This search seeks the share of Ni replaced by Ag at which the lattice parameter a of Ni (fcc) equals 3.605 Å within 0.030 Å, computed with PBEsol in VASP 6.6.1. Calculations are available only at 0, 25, 50, 75 and 100 %.

Starting at 75 % gives 3.919 Å. Since the result is too high and a single run fixes no direction, 25 % is tried next and gives 3.626 Å. This meets the target of 3.605 Å within tolerance, ending the search after two runs.